Which of the films with (010) faces has the required ionisation energy

In this exercise, the ionisation energy of 10 films with (010) faces is calculated candidate by candidate with LDA in GPAW, until one is found at 6.56 eV within 0.10 eV. All structures entered the calculations in the form obtained from an earlier relaxation with r2SCAN. We begin from the values of band gap found in earlier calculations, which are given for each candidate in the table.

```
candidate          crystal structure    film  band gap (eV)
TiO2(010)                       Pbca  13.8 Å           2.24
ZrHfO4(010)                     Pmmn   3.6 Å           3.49
Na3BiO4(010)                    P2/c  13.4 Å           1.04
PbCl2(010)                      Pnma   6.7 Å           2.63
MgZn2CdS4(010)                    Cm   7.8 Å           2.37
MgPbS2(010)                     Pmmn  17.1 Å           1.32
SrSO3(010)                    P2_1/m   5.3 Å           4.08
Bi2O3(010)                    P2_1/c   8.1 Å           2.44
Al4Sb2AsP(010)                    Cm  10.4 Å           0.55
Ga3In3Sb2As4(010)                 Cm  12.8 Å           0.48
```

Earlier results for films with (010) faces show that those with a larger band gap mostly have a higher ionisation energy as well. This guides the choice of the next candidate.

We begin with Bi2O3(010), for which the calculation gives 5.05 eV. As the result is too low, we proceed to ZrHfO4(010), whose band gap of 3.49 eV is larger. The calculation gives 6.62 eV. The value is within the tolerance of the target, and this crystal is the one sought.